## CoRh (R-3m): pressure required for a given Fermi velocity

Objective: a Fermi velocity of 3.630 ×10⁵ m/s ± 0.006 ×10⁵ m/s for CoRh (R-3m), reached by adjusting the pressure. Method: PBEsol, run in GPAW. The search is confined to 0, 4, 8 and 12 GPa, since runs are possible at these settings only.

A first run at 12 GPa gives a value of 3.680 ×10⁵ m/s. With 8 GPa, the next run gives 3.627 ×10⁵ m/s. This follows from the first run, which used the outermost setting and returned a value that was too high, so only one side of the range was left to search. The search ends here, since the result is close enough to the target. Total: two runs.